The question is which of 10 crystals that contain hafnium has a formation energy of -3.5657 eV/atom, within 0.1000 eV/atom. The formation energy is calculated with r2SCAN+rVV10 in the unnamed code, for one candidate at a time.

For each candidate, the known mean atomic mass is listed below.

| candidate | mean atomic mass (u) |
|---|---|
| ZrHf2Se6 (P-3m1) | 102 |
| ZrHfSi2O8 (I-4m2) | 38 |
| Ba2HfTiO6 (Fm-3m) | 60 |
| Hf3Si4Ge4C3 (R3m) | 70 |
| ZrHfSiGeO8 (I-4) | 42 |
| Hf2TiSe6 (P-3m1) | 98 |
| HfSn3Se2S6 (C2/m) | 74 |
| Hf3VN4 (Pmmm) | 80 |
| HfCoF6 (Fm-3m) | 44 |
| Hf4C3O (Cmmm) | 96 |

Earlier work on crystals that contain hafnium gives a rule. A higher mean atomic mass mostly means a higher formation energy. The search follows this rule.

The search starts with Hf3Si4Ge4C3. It gives 0.1810 eV/atom.

This is too high. So the next candidate should have a lower mean atomic mass. It is ZrHfSi2O8, with a mean atomic mass of 38 u. It gives -3.4958 eV/atom.

This crystal is the one sought. The search took two runs.